# Finding the volume per atom that gives GaSb (zinc blende) a chosen pressure

At which volume per atom does the pressure of GaSb (zinc blende) come to -1.2 GPa, within 0.3 GPa? The following runs with r2SCAN50 in VASP settle this. The workflow can run calculations only at 27.48, 28.052, 29.197, 29.771 and 30.342 Å³.

The search begins with a run at 30.342 Å³, which gives -6.6 GPa.

The current value is too low. Since a smaller volume means a higher pressure, the next setting has to lie on the side that corrects this, which is 29.771 Å³. It gives -5.8 GPa.

The last step went the right way but not far enough, so the next run is at 29.197 Å³, further on. It gives -4.9 GPa.

Drawing a straight line through the last two results, we expect the target near 26.84 Å³. We run the closest available setting, 27.48 Å³, and get -1.4 GPa.

With that, the target is reached within the tolerance and the workflow stops.